The question to be answered is which of 11 crystals that contain sulfur has a band gap of 0.75 eV, within 0.08 eV. The band gap is calculated for one candidate at a time with PBEsol+D3(BJ) in GPAW. The geometries were taken from an earlier relaxation carried out with PBEsol. The mean atomic mass of each candidate is already known and is listed below.

```
candidate   structure  mean atomic mass (u)
KBiS2            R-3m                    78
Al2GaInS6          R3                    43
Al2CdS4           I-4                    42
Ga2HgS4           I-4                    67
MgZn2S3          P3m1                    42
Zn4HgSe2S3         Cm                    72
GaCuS2          I-42d                    49
Cd10TeSe8S         Cm                    96
Zn3CdSe2S2       P3m1                    66
CdS         NiAs type                    72
AlAgS2          I-42d                    50
```

Earlier results for crystals that contain sulfur show a tendency for a higher mean atomic mass to go with a smaller band gap, and this tendency guides the search.

GaCuS2 is calculated first. The result is 0.84 eV.

The value lies above the target. A candidate with a higher mean atomic mass is therefore needed, and Zn3CdSe2S2, with 66 u, is calculated, giving 0.73 eV.

The search is concluded here, as this crystal gives the required value.